The task is to find, among 14 single layers, one with an ionisation energy of 9.1 eV ± 0.1 eV. Candidates are calculated one after another with HSE06@PBE in GPAW 26.7.0. Lattice and atomic positions were taken from an earlier relaxation carried out with PBE. For each candidate, the table lists the band gap obtained in earlier calculations.

```
candidate     band gap (eV)
MgAu2SiS4             2.822
Sb4Se5S               1.369
Pt3Se4S2              2.097
In2S3                 1.821
Zr2Se3S               1.450
Al3Se2S               2.759
HfPtS4                1.630
HfSnS4                1.219
Ge2SnSb6Te12          1.040
CaCdCl4               5.380
PbBr2                 3.562
Bi5SbS9               1.474
Bi5SbTe9              1.303
Hg2MoO4               3.533
```

Earlier results for single layers show that those with a larger band gap mostly have a higher ionisation energy. This guides the choice of the next candidate. Candidate 1 is HfPtS4, giving 6.6 eV. The value is too low, so the search turns to a larger band gap: CaCdCl4, at 5.380 eV, gives 9.0 eV. That is within the tolerance, so this is the crystal the search was meant to find.